# Density of GeO2 (rutile) as a function of strain along [110] under uniaxial stress

Sought: the strain along [110] under uniaxial stress that gives GeO2 (rutile) a density of 6.267 g/cm³, within 0.010 g/cm³. All runs were made with r2SCAN in the unnamed code. No settings other than -2, -1, 0, +1 and +2 % were considered in the calculations.

The first run, at 0 %, gives 6.224 g/cm³. The next run used -2 %, which gave 6.320 g/cm³. This setting was chosen on the side indicated by physics, since stretching a crystal usually lowers its density and the preceding value was too low. By a linear estimate from the last two runs, the target lies at about -0.9 %. The run is made at the nearest available setting, -1 %, and gives 6.272 g/cm³. The deviation from the target is within the tolerance. The search was therefore closed.